For MgCdTe2 (P3m1), the thickness of a film with (11-20) faces is varied until the band gap is 2.824 eV within 0.030 eV. Each run is an HSE06@PBE calculation in GPAW. Relaxation was done separately, with PBEsol, ahead of these calculations. Possible settings: 4.6, 6.9, 9.1 and 11.4 Å only.

Starting at 6.9 Å: 2.925 eV. The value is above the target. A single run says nothing about direction, so 4.6 Å is tried as well and gives 3.334 eV. The last change moved away from the target, so 9.1 Å, on the other side, is next and gives 2.817 eV. Close enough to 2.824 eV, and the search stops here.